Among 10 crystals of space group P3m1, one with an effective electron mass of 0.189 mₑ within 0.020 mₑ is sought. Candidates are calculated one after another using optB88-vdW in SIESTA. Before these calculations, the structures had been relaxed using PBEsol. Earlier calculations give the minimum direct gap of each candidate, as listed in the following table.

| candidate | minimum direct gap (eV) |
|---|---|
| Al2GaN3 | 3.14 |
| GaBPN | 0.61 |
| Zn3HgSeS3 | 1.00 |
| YScInN3 | 2.07 |
| TiSiC2 | 1.38 |
| MgZn3Se2S2 | 1.79 |
| Ga3As2P | 0.79 |
| Ba4AlGa3Si4H4 | 1.05 |
| Al3Ga3As4P2 | 1.10 |
| AlInAs2 | 0.54 |

Among crystals of space group P3m1, a larger minimum direct gap has in earlier results mostly gone together with a larger effective electron mass, and the selection follows this relation. Calculated first, AlInAs2 has an effective electron mass of 0.049 mₑ. A result below the target calls for a crystal with a larger minimum direct gap. The next candidate, Zn3HgSeS3 (1.00 eV), gives 0.121 mₑ. A linear estimate from the last two results puts the target near a minimum direct gap of 1.43 eV. The nearest remaining candidate is TiSiC2, at 1.38 eV, which yields 0.921 mₑ. The last two results, taken on a straight line, point to a minimum direct gap of about 1.03 eV. The closest remaining crystal, Ba4AlGa3Si4H4 with 1.05 eV, gives 0.288 mₑ. The search ended without a match. The results so far and the rule that guided the search place the wanted crystal at a minimum direct gap between 1.00 eV and 1.05 eV, but none of the untried candidates lies in that range. The closest result was that of Zn3HgSeS3, at 0.121 mₑ.